Picking out a crystal with the right transverse speed of sound from crystals of two elements

Which of these 12 crystals of two elements has a transverse speed of sound of 3.578 km/s, to within 0.070 km/s? To find out, we calculate the transverse speed of sound for one candidate at a time, using PBE in VASP. Here are the candidates together with their volumes per atom, taken from earlier calculations.

| candidate | volume per atom (Å³) |
|---|---|
| Cr3Mo (Fm-3m) | 12.66 |
| AlPt3 (Cu3Au type) | 15.02 |
| Mn4P (Pm-3m) | 16.06 |
| YAg (CsCl type) | 24.18 |
| Fe3Si (Fm-3m) | 10.98 |
| Be5Pt (F-43m) | 8.89 |
| Fe3Sn (Cu3Au type) | 13.85 |
| CeS (rock salt) | 22.92 |
| TiO2 (P3_221) | 20.16 |
| NiGe (CsCl type) | 13.19 |
| ZrB (rock salt) | 14.75 |
| Ta2Mo (Fmmm) | 17.38 |

Let us use what is already known about crystals of two elements. For these crystals, earlier results show that a larger volume per atom mostly comes with a lower transverse speed of sound, and this helps us decide which candidate to try.

We begin the search with Mn4P. The result is 2.521 km/s.

Since the value is too low, a crystal with a smaller volume per atom is chosen next. This is Fe3Si, with 10.98 Å³, and it gives 3.592 km/s.

This lies close enough to 3.578 km/s, so the search ends with this crystal after two runs.